## A search of crystals that contain hafnium for a specified bulk modulus

Which of 13 crystals that contain hafnium has a bulk modulus of 172 GPa, within 6 GPa? We calculated the bulk modulus with PET-OMat-S in UPET, one candidate at a time.

As a starting point, the table below lists the formation energy of each candidate as obtained in earlier calculations.

```
candidate,formation energy (eV/atom)
HfNiPb (half-Heusler),-0.31
ZrHfTa2Si4 (Pm),-0.66
Zr3HfAl4N8 (P-3m1),-1.20
HfTiN2 (P-3m1),-1.48
HfTaB4 (Immm),-0.85
Zr2Hf2CN3 (R3m),-1.63
HfCrW2N2 (P4mm),-0.60
HfCr4C5 (R-3m),-0.03
Zr2HfCN2 (C2/m),-1.57
Zr5Hf2CN6 (Cm),-1.72
HfZnCd (Pma2),-0.02
HfTi2CrN4 (P2/m),-1.42
HfNi2 (cubic Laves),-0.48
```

Earlier results establish a tendency within crystals that contain hafnium: those with a higher formation energy mostly have a lower bulk modulus. The candidates were chosen with this in mind.

We began with HfCrW2N2, for which the bulk modulus is 289 GPa. As the result exceeds the target, we turned to a crystal with a higher formation energy, namely HfZnCd (−0.02 eV/atom), which yields 99 GPa. Linear estimation from the two most recent results points to a formation energy of about −0.24 eV/atom. Among the remaining crystals, HfNiPb, with −0.31 eV/atom, is closest and gave 119 GPa. With the value below the target, the search moved to HfNi2, a crystal with a lower formation energy (−0.48 eV/atom), which gives 174 GPa. This crystal thus satisfies the target of 172 GPa within the tolerance and is the one sought.